Among 11 crystals that contain nickel, we seek one whose density is 6.510 g/cm³, to within 0.300 g/cm³. Each candidate is calculated in turn with vdW-DF-cx, using VASP.

Each candidate's mean atomic mass is known already, and the table below lists it.

| candidate | structure | mean atomic mass (u) |
|---|---|---|
| CoNi2W2Si4 | P3m1 | 72.93 |
| AlGaNi2 | P4/mmm | 53.52 |
| Al2NiRu | P4/mmm | 53.43 |
| FeCo3Ni3Pt | P-4m2 | 75.48 |
| NiPdGe2 | Pmn2_1 | 77.59 |
| CoNi2Mo2Si4 | P3m1 | 53.40 |
| Al2NiRu | I4/mmm | 53.43 |
| MnNiPtRu | Pmmm | 102.45 |
| Fe2Ni3Pt3 | P-4m2 | 109.13 |
| Fe2Ni3Au3 | P-4m2 | 109.83 |
| Ta2Ni | I4/mcm | 140.20 |

Earlier results for crystals that contain nickel show that those with a higher mean atomic mass mostly have a higher density as well. This guides the choice of the next candidate.

1. The first calculation, for Ta2Ni, yields a density of 15.231 g/cm³.
2. The result exceeds the target. We therefore turn to AlGaNi2, whose mean atomic mass is lower at 53.52 u, and obtain 7.488 g/cm³.
3. Too high a value calls for a lower mean atomic mass. The next candidate is Al2NiRu (P4/mmm), at 53.43 u, and it yields 7.071 g/cm³.
4. As the result is too high, we proceed to CoNi2Mo2Si4, whose mean atomic mass of 53.40 u is lower. The calculation gives 6.397 g/cm³.

The value is within the tolerance of the target, and this crystal is the one sought.